Target: a volume per atom of 11.809 Å³ (tolerance 0.010 Å³) for Hf2TiSnO8 (Immm), to be reached by adjusting the strain along [010] under uniaxial stress. Method PBEsol, code VASP. The available settings are -0.75, 0, +0.75 and +1.5 %, and runs at any other setting are not possible.

Run 1, at 0 %: 11.832 Å³.

The search moves to −0.75 %, because the value is too high and stretching a crystal usually gives it more volume. At −0.75 % the result is 11.773 Å³.

The search ends without a match. Interpolating linearly between −0.75 % and 0 % puts 11.809 Å³ near −0.29 %, but no available setting lies there. 0 % comes closest, at 11.832 Å³.